We seek the biaxial strain in its plane for which the film height of ZrSnSe4 (single layer) equals 3.179 Å within 0.005 Å. The calculations are done with PBE using VASP. Calculations could be carried out at -1.5, -0.75, 0, +0.75 and +1.5 % and at no other settings.

Run one is at −0.75 %, with a result of 3.232 Å.
This is too high. One run does not show which direction to go, so a second run is made at −1.5 %. It gives 3.256 Å.
By a linear estimate, the target lies at roughly +0.91 %. The run is made at +0.75 %, the nearest available setting. It returns 3.182 Å.
This value meets the target of 3.179 Å within the tolerance. The search is complete.